The task is to bring the mean nearest-neighbour distance of Ba3ZrSn2O9 (Cmmm) to 2.234 Å, within 0.002 Å, by changing the biaxial strain in the (001) plane. Each run is a SevenNet-0 calculation in SevenNet. The choice is limited to -2.25, -1.5, -0.75 and 0 %. A run at a setting in between is not possible.

At -1.5 %, the first run gives 2.244 Å. So far the result is too high. Because stretching a crystal usually moves its atoms apart, the next setting is -2.25 %. It gives 2.233 Å.

The result lies within the tolerance of the target value. We stop. If we interpolate between the runs, we get 2.234 Å exactly at about -2.182 %.